At which pressure does the mean nearest-neighbour distance of ZnNiN2Cl2 (Amm2) come to 1.969 Å? The tolerance is 0.001 Å. To answer this, I ran rev-vdW-DF2 calculations in VASP. Runs are possible only at the following settings: 0, 2, 4 and 6 GPa.

The search begins at 0 GPa. Here the result is 1.994 Å.

So far the result is too high. Since pressure usually brings the atoms closer together, the next setting should be 4 GPa. The run with 4 GPa gives 1.975 Å.

Following a straight line through the last two points, the target lies near 5.3 GPa. The next run is therefore at 6 GPa. It gives 1.969 Å.

The result matches 1.969 Å within the tolerance. So the search stops after three runs.